We are looking among 13 crystals of space group Pnma for one with an effective hole mass of 3.68 mₑ, give or take 0.10 mₑ. Each candidate is calculated separately with rVV10 in the unnamed code.

For each candidate, the band gap is already known from earlier calculations, as listed here.

| candidate | band gap (eV) |
|---|---|
| BiTeBr | 1.1 |
| CS2 | 2.6 |
| SeC2S2N2 | 1.8 |
| MoTeSe | 0.7 |
| Se2C | 1.7 |
| H4CSN2 | 3.1 |
| TeH4CN2 | 2.3 |
| Te2C | 0.5 |
| CO2 | 6.3 |
| H4SeCN2 | 2.7 |
| Sn2S3 | 0.5 |
| H4CN2O | 4.9 |
| BiBrO | 2.6 |

We can use what is known for crystals of space group Pnma. In earlier results, those with a larger band gap mostly had a larger effective hole mass, so that is how we pick.

Starting with BiTeBr, we get 2.31 mₑ.

Below the target, so a larger band gap is next: H4CSN2 with 3.1 eV. Result: 1.21 mₑ.

That run for H4CSN2 moved away from the target. Band gap does not settle it by itself, and we carry on. Since that is too low, we choose CO2, with a larger band gap of 6.3 eV, and obtain 3.66 mₑ.

That matches the target 3.68 mₑ within the tolerance, so this is the crystal we wanted.